At which biaxial strain in the (100) plane does the c-axis lattice thermal conductivity at 300 K of MgZn2O3 (I-4m2) come to 27.67 W/(m K), within 0.10 W/(m K)? Calculations with PET-MAD-S 1.6 in UPET answer this. Keep in mind that calculations are possible at -1, 0, +1 and +2 % only.

The search begins at 0 %, which gives 27.23 W/(m K).

The value is too low. One run alone does not tell the direction, so we try +2 % next and get 25.46 W/(m K).

The last step went the wrong way, so the next run is at -1 %, on the other side. It gives 27.91 W/(m K).

No setting meets the tolerance. The target of 27.67 W/(m K) lies between the results for -1 % and 0 %, two neighbouring settings, but neither is close enough. The closer one is -1 %, with 27.91 W/(m K). A straight line between the two results reaches 27.67 W/(m K) at about -0.6 %.

Below, each run appears in the order it was made.

```
strain (%)  c-axis lattice thermal conductivity at 300 K (W/(m K))
0                                                            27.23
2                                                            25.46
-1                                                           27.91
```